At which strain along [0001] under uniaxial stress does the density of GaAlAs2 (R3m) come to 4.49 g/cm³, within 0.01 g/cm³? Calculations with GFN1-xTB, carried out in tblite, are used to answer this. Runs are possible at -3, -1.5, 0, +1.5 and +3 %, and at no intermediate or other setting.

Starting at +1.5 %, the calculation gives 4.45 g/cm³. It is known that stretching a crystal usually lowers its density. As the value so far is too low, the next setting lies on the side this indicates, and the run at −1.5 % gives 4.52 g/cm³. Drawing a straight line through the last two points puts the target near −0.2 %. The next run is therefore made at 0 %, the nearest available setting, and gives 4.49 g/cm³. This lies within the tolerance of the target value, and no further runs are needed.